Which strain along [001] under uniaxial stress brings the minimum direct gap of LuScTa2O8 (P2) to 3.84 eV, within 0.01 eV? PBEsol calculations in SIESTA are made at several settings to find out. The crystal structures were relaxed beforehand with PBE. The available settings are limited to -1.5, 0, +1.5 and +3 %.

Starting at 0 % gives a value of 3.92 eV. With the result too high and only one run so far, a second is made at +1.5 %: 3.89 eV.

A linear estimate points to roughly +4.0 %, so the next run is at the nearest setting, +3 %. It gives 3.84 eV. This is within the tolerance. The search ends after three runs.